The strain along [0001] under uniaxial stress at which TaNbVC2 (R3m) reaches a target density

The question here is which strain along [0001] under uniaxial stress gives TaNbVC2 (R3m) a density of 9.58 g/cm³, to within 0.01 g/cm³. Calculations with r2SCAN, run in VASP, are used to answer it. Within this protocol, a run can be made at each of 0, +0.75, +1.5 and +2.25 %, and at no setting outside this list.

At 0 %, the starting point, the calculation gives 9.68 g/cm³. The present result is too high, and stretching a crystal usually lowers its density. This points to +0.75 % as the next setting. There the value comes out at 9.65 g/cm³.

A linear estimate from the last two points puts the target near +2.50 %, so the run is made at +2.25 %, the closest setting available, and gives 9.58 g/cm³. The deviation from the target is now within the tolerance. The search therefore ends after three runs.